**Biaxial strain in the (10-10) plane and the density of LiOsO3 (R-3c)**

We look for the biaxial strain in the (10-10) plane that brings the density of LiOsO3 (R-3c) to 8.16 g/cm³ (tolerance 0.02 g/cm³), calculating with PBEsol in VASP 6.6.1. Only the settings -1.5, 0, +1.5 and +3 % are available for runs.

At 0 %, the calculation gives 8.29 g/cm³.

So far the result is too high. It is known that stretching a crystal usually lowers its density, so +3 % is the next setting to try. It gives 8.03 g/cm³.

The last two runs, joined by a straight line, point to about +1.5 %. The closest setting we can use is +1.5 %, giving 8.16 g/cm³.

The result lies within the tolerance, and the search ends after three runs.